Here I determine the biaxial strain in the (001) plane at which Ga3Fe (P4_2/mnm) reaches a volume per atom of 15.676 Å³, within 0.030 Å³, by calculation with r2SCAN in VASP 6.6.1. Runs are only possible at -1.2, 0, +1.2 and +2.4 %.

The first run, at 0 %, gives 15.518 Å³. So far the value is too low. From physics, stretching a crystal usually gives it more volume. I therefore continue with +1.2 %, and the result is 15.694 Å³. The result lies within the tolerance, and I end the search. If I interpolate between the runs, the value 15.676 Å³ falls at about +1.08 %.